Finding the strain along [0001] under uniaxial stress that gives Na4HgP2 (R-3m) a target minimum direct gap

The minimum direct gap of Na4HgP2 (R-3m) should come to 1.022 eV, within 0.010 eV. I search over the strain along [0001] under uniaxial stress, with PBEsol in VASP. I can only run the calculation at -1.5, -0.75, 0, +0.75 and +1.5 %.

At 0 % the result is 1.077 eV. Above the target. To find the direction, I add a run at -1.5 %. It gives 1.180 eV. The last two points, joined by a straight line, put the target near +0.80 %. Closest available: +0.75 %. It gives 1.023 eV. This result is within the tolerance, so no further runs are needed.